## Crystals that contain tellurium: picking a crystal by its elastic constant C11

Which of 12 crystals that contain tellurium has an elastic constant C11 of 73.8 GPa, within 4.0 GPa? You calculate the elastic constant C11 for one candidate at a time with PBEsol in the unnamed code.

The following table shows, for each candidate, the volume per atom that earlier calculations report.

```
candidate           volume per atom (Å³)
AlAgHg2Te4 (I-42m)                 32.10
Zn3CdTe4 (P-43m)                   29.40
AlCuTe2 (I-42d)                    26.83
Cu2HgSiTe4 (I-42m)                 27.30
Mg2AlAgTe4 (I-42m)                 31.59
ReTeS (F-43m)                      21.00
MgGa2Te4 (I-4)                     31.43
ZrTe (NiAs type)                   23.15
CuGeAsTe (R3m)                     24.19
MgGaInTe4 (I-4)                    32.66
Mg4Zn3CdTe8 (R3m)                  31.35
InAgHg2Te4 (I-42m)                 33.74
```

Among crystals that contain tellurium, those with a larger volume per atom mostly have a lower elastic constant C11 in earlier results, and this guides our choice.

You start with Zn3CdTe4, which gives 65.6 GPa. That is too low, so the next candidate has a smaller volume per atom: Cu2HgSiTe4, with 27.30 Å³. It gives 76.5 GPa. The value is close enough to 73.8 GPa, so this crystal is the answer.